We sought the biaxial strain in the (100) plane at which TiCu (P4/nmm) had an in-plane stress of 1.160 GPa, within 0.100 GPa, and answered the question with PET-OMat-S in UPET. Only the settings -1, -0.5, +0.5 and +1 % were open to calculation.

The first run, at −0.5 %, gave −0.609 GPa. The value obtained so far was too low. Since more stretching needs more tensile stress, the next run used +0.5 %, which gave 0.761 GPa. A straight line through the two most recent runs met the target at roughly +0.79 %. Since +1 % was the nearest available setting, it was taken next. It gave 1.436 GPa. Although the target of 1.160 GPa lay between the results of the adjacent settings +0.5 % and +1 %, neither result fell within the tolerance. +1 % came closest, giving 1.436 GPa. Interpolating linearly between the two results, the target would have been reached at about +0.80 %.